Goal: a bulk modulus of 59.2 GPa, within 5.0 GPa. Candidates: 10 crystals of 5 elements. Method: r2SCAN in the unnamed plane-wave code, one candidate per run.

Each candidate's formation energy has been calculated before. The values are listed below.

| candidate | structure | formation energy (eV/atom) |
|---|---|---|
| YMgGaSnN4 | Pm | -0.7467 |
| ZrHf2Si4SnO16 | Immm | -2.8876 |
| AlGaIn2As2P2 | Fmm2 | -0.4611 |
| Ba2Fe2H2Se2O | I4/mmm | -1.1223 |
| Rb2KTa2NbO9 | P3m1 | -2.8139 |
| BaSrZrTiO6 | I-4 | -3.4993 |
| BaCaTiRuO6 | Pmmm | -2.6777 |
| Nb2V2Si4As3P | I4mm | -0.5503 |
| Ga2CuAgTe2Se2 | C2 | -0.4228 |
| Ag2H6SeSO10 | P1 | -0.9244 |

Earlier results for crystals of 5 elements show that a higher formation energy mostly goes with a lower bulk modulus. This guides the choice.

First candidate: BaSrZrTiO6. Result: 169.4 GPa.

This is too high. So the next crystal should have a higher formation energy. We take Ag2H6SeSO10, with formation energy -0.9244 eV/atom. It gives 32.1 GPa.

From a straight line through the two most recent points, a formation energy of about -1.4326 eV/atom is expected to meet the target. Among those left, Ba2Fe2H2Se2O (-1.1223 eV/atom) is nearest, and its result is 59.9 GPa.

This is the crystal we wanted. It took three runs.